**Finding the thickness of a film with (100) faces at which Fe2As (P4/nmm) reaches a wanted work function**

Using VASP with PBEsol, we search for the thickness of a film with (100) faces at which the work function of Fe2As (P4/nmm) equals 4.58 eV, allowing 0.01 eV. Runs can be performed at 3.6, 5.4, 7.1 and 8.9 Å, but not at any intermediate setting.

We start at 8.9 Å, which gives 4.66 eV. The first run used an end setting of the range and gave a value that is too high, so only settings on one side remain. We therefore continue with 7.1 Å, which gives 4.63 eV. Not far enough yet. Continuing to 5.4 Å gives 4.59 eV. The result falls within the tolerance, and no further runs are needed.